Goal: find, among 8 crystals of space group C2/c, one with a bulk modulus of 152.4 GPa (±4.0 GPa). Each candidate is calculated in turn with r2SCAN in the unnamed plane-wave code. Earlier calculations give the mean nearest-neighbour distance of each candidate:

```
candidate  mean nearest-neighbour distance (Å)
ScBiS2                                    2.61
Sc2GeO5                                   1.87
BaCuAgO2                                  2.03
YScAlN3                                   2.13
LaNbO4                                    1.97
YNbO4                                     1.95
Ca2In2O5                                  2.15
Ga2GeO5                                   1.82
```

Earlier results for crystals of space group C2/c show that a larger mean nearest-neighbour distance mostly goes with a lower bulk modulus, which guides the choice here. First candidate BaCuAgO2, result 69.2 GPa. As the value fell short of the target, Ga2GeO5, whose mean nearest-neighbour distance is smaller at 1.82 Å, was calculated next and gave 176.6 GPa. Linear estimate: the target sits at a mean nearest-neighbour distance near 1.87 Å. Of the remaining candidates, Sc2GeO5 (1.87 Å) is closest, giving 153.8 GPa. This crystal fits, so the search stops.